**The volume per atom as a criterion for choosing among crystals of space group P4mm that contain rhodium**

We seek, among 13 crystals of space group P4mm that contain rhodium, a crystal whose volume per atom is 14.21 Å³, to within 0.05 Å³. Candidates are calculated one after another with PBEsol in the unnamed code.

The mean atomic mass of every candidate is already known. The table lists it.

```
candidate     mean atomic mass (u)
AlRhRuMo                        82
Al3PtRhRu                       80
Ti2Al5Ni2Rh5                    62
Al3CoNiRh                       50
Ti2Al5Co2Rh5                    62
NbCuRhRu                        90
Al3CuPtRh                       74
Ti2CuRh                         66
TiCuRhW                        100
TaAl3Rh2                        78
HfAlCoRh                        92
Al3NiPtRh                       73
NbAlCoRh                        70
```

Among crystals of space group P4mm that contain rhodium, a higher mean atomic mass has mostly gone with a larger volume per atom in earlier results. The search uses this to choose among the candidates. The first candidate is NbCuRhRu. Its volume per atom comes out as 13.99 Å³. This is too low, so a crystal with a higher mean atomic mass comes next. It is HfAlCoRh, with a mean atomic mass of 92 u, and it gives 14.25 Å³. The tolerance is satisfied. The search ends with this crystal.